Which of the point defects in crystals that contain antimony has the wanted defect formation energy

Which of 11 point defects in crystals that contain antimony has a defect formation energy of 2.048 eV, within 0.070 eV? The defect formation energy is calculated with rev-vdW-DF2 in VASP 6.6.1, one candidate at a time. The maximum shift of a host atom of the candidates, from earlier calculations, is as follows.

| candidate | crystal structure | defect | max. shift of a host atom (Å) |
|---|---|---|---|
| Ge2SbAsTe5 | P3m1 | Te vacancy (next to 3 As and 3 Ge), cell of 35 atoms | 0.199 |
| BiSb5Te9 | P3m1 | Te vacancy (site 1 of 9), cell of 44 atoms | 0.145 |
| GeSb2Se4 | – | Sb vacancy (site 2 of 2), sheet, cell of 27 atoms | 0.250 |
| Sb6Te7Se2 | C2/m | Sb vacancy (site 2 of 2), cell of 29 atoms | 0.240 |
| GeBiSbTe4 | R3m | Sb-on-Bi antisite, cell of 28 atoms | 0.100 |
| GeSb2Te4 | R3m | Te vacancy (next to 3 Sb), cell of 27 atoms | 0.177 |
| GaBSbN | R3m | B-on-Ga antisite, cell of 28 atoms | 0.439 |
| GeBiSb3Te7 | P3m1 | Sb-on-Te antisite (site 7 of 7), cell of 36 atoms | 0.119 |
| GeSb2Te3Se | R3m | Li interstitial, cell of 29 atoms | 0.153 |
| Bi2Sb2Te5Se | Pm | Te-on-Sb antisite (next to 1 Se and 5 Te), cell of 30 atoms | 0.112 |
| GeSb2Te2Se2 | R3m | Ge-on-Se antisite (next to 3 Sb), cell of 28 atoms | 0.329 |

In point defects in crystals that contain antimony, as earlier results show, the defect formation energy is mostly higher where the maximum shift of a host atom is larger. This points to which candidate to take. The first candidate is the Sb vacancy in GeSb2Se4, with a defect formation energy of 1.517 eV. The value falls short of the target, which points to a crystal with a larger maximum shift of a host atom. The Ge-on-Se antisite in GeSb2Te2Se2 has 0.329 Å, and its calculation gives 0.848 eV. For the Ge-on-Se antisite in GeSb2Te2Se2, the value went the wrong way, contrary to the rule of thumb. The maximum shift of a host atom clearly does not decide everything, and we go on. Since the value is too low, we choose the B-on-Ga antisite in GaBSbN, whose maximum shift of a host atom is larger, at 0.439 Å. Its result is 2.083 eV. No further crystals need to be checked, since this one is within the tolerance of the target.